# Exercise: matching a band gap within a set of crystals that contain oxygen

Suppose a band gap of 5.42 eV is required, within 0.20 eV. Which of 13 crystals that contain oxygen provides it? We calculate candidates one at a time, using VASP 6.6.1 with MS0. Structural relaxation was not part of these runs: it had been done before with r2SCAN.

For every candidate, the mean atomic mass is known in advance:

```
candidate           mean atomic mass (u)
CrIn2TeO8 (Cmmm)                    44.8
BaSrCa2Sb2O (I4mm)                  80.7
CdO (rock salt)                     64.2
CaPd4O8 (R-3m)                      45.7
LiAlO2 (P4_12_12)                   16.5
La2CuO4 (I4/mmm)                    57.9
NiWO4 (P2/c)                        51.1
CaNi4O8 (R-3m)                      31.0
NaAlO2 (P4_12_12)                   20.5
Sr2AlO4 (I4/mmm)                    38.0
CaO (rock salt)                     28.0
CaPt4O8 (R-3m)                      73.0
MgZnO2 (Pmc2_1)                     30.4
```

Earlier results for crystals that contain oxygen show that those with a higher mean atomic mass mostly have a smaller band gap. This guides the choice of the next candidate.

A first calculation on MgZnO2 returns 2.51 eV. Too low, then. Next is NaAlO2, whose mean atomic mass of 20.5 u is lower, and it yields 4.39 eV. To bring the value up, the next candidate has a lower mean atomic mass: LiAlO2 (16.5 u). It returns 5.51 eV. With this crystal the search ends after three runs.